Which of 13 crystals that contain palladium has a bulk modulus of 179.3 GPa, within 6.0 GPa? The bulk modulus is calculated with SevenNet-l3i5 in SevenNet 0.13.0, one candidate at a time. We start from earlier calculations of the formation energy. The table gives it for every candidate.

```
candidate	formation energy (eV/atom)
La9Pd4Pt2 (P1)	-0.785
In2NiPd (P2_1/m)	-0.295
CaZrPd2Sn2 (R3m)	-0.768
Mn2CoPd (P4/mmm)	-0.159
Co3Ni7PdPt (Pmmm)	0.035
CoPd2Rh (C2/m)	0.111
Co4Pd (Cmcm)	0.011
LiPd (R-3m)	-0.438
Zr3Al3PdRh2 (P-62m)	-0.838
NiPd (Fd-3m)	0.071
TaPd3Rh5 (Imm2)	-0.245
Fe2PdPt5 (Fmmm)	-0.113
MnFeNiPd (Pmmm)	-0.047
```

The choice is guided by earlier results. For crystals that contain palladium, a higher formation energy mostly means a higher bulk modulus.

First comes MnFeNiPd. The calculated bulk modulus is 118.0 GPa. Too low. Next comes CoPd2Rh, whose formation energy is higher at 0.111 eV/atom. Its result is 196.5 GPa. Drawing a straight line through the last two points gives a formation energy near 0.076 eV/atom. NiPd, at 0.071 eV/atom, is the nearest remaining choice. It yields 160.5 GPa. The search ends without a match. The results so far and the search rule place the wanted formation energy between 0.071 eV/atom and 0.111 eV/atom. None of the untried candidates falls in that range. The closest result was 196.5 GPa, for CoPd2Rh.